Finding the strain along [0001] under uniaxial stress at which AlGa2In3N6 (P31m) reaches a target band gap

To find the strain along [0001] under uniaxial stress that gives AlGa2In3N6 (P31m) a band gap of 0.66 eV (within 0.02 eV), I ran a series of PBEsol calculations in VASP. Only the following settings can be run: -3, -1.5, 0, +1.5 and +3 %.

I started at 0 %, which gives 0.55 eV. The result falls short of the target, but one point gives no direction. A run at -3 % gives 0.73 eV. From a straight line through the two most recent results, the target should be at about -1.8 %. The run at -1.5 %, as close as possible to that, gives 0.65 eV. That falls within the tolerance around the target, which ends the search.